At which biaxial strain in the (001) plane does the mean nearest-neighbour distance of Al8Cu3Ir (C222) reach 2.5562 Å, within 0.0020 Å? We answer this with calculations using r2SCAN in VASP. Settings in between cannot be run. The allowed settings are 0, +1, +2 and +3 %.

At +2 %, the first run gives 2.5437 Å. Our value is too low. It is known that stretching a crystal usually moves its atoms apart. This points to +3 % as the next setting. With +3 %, the value is 2.5554 Å. The tolerance is met. The search took two runs in total.